Locating the pressure at which Ta2O5 (I4/mmm) reaches the wanted density

Goal: find the pressure at which the density of Ta2O5 (I4/mmm) reaches 5.9 g/cm³, within 0.1 g/cm³. We run MACE-MPA-0 calculations in MACE. The only settings we can calculate are 0, 2.5, 5 and 10 GPa.

Starting point 2.5 GPa. Result: 5.6 g/cm³. The value so far is too low. Since pressure raises the density, the next run moves to 5 GPa, which gives 5.7 g/cm³. From the last two runs a straight line gives roughly 10.0 GPa. We take 10 GPa as the nearest setting. Result: 5.9 g/cm³. This meets the target of 5.9 g/cm³, so no further runs are needed.